For BaTe (rock salt), the aim was to find the share of Ba replaced by Sr at which the band gap reaches 1.49 eV, to within 0.02 eV. The calculations were made with PBE in PySCF. The structures were not relaxed in these calculations but had been relaxed with PBEsol before. The calculations can only be carried out at 0, 25, 50, 75 and 100 %, so the answer is limited to these settings.

The starting point was 25 %, where the result was 1.44 eV. The result is too low, but a single run cannot indicate the direction. A second run at 50 % gave 1.49 eV. With this result the target is met within the tolerance, after two runs.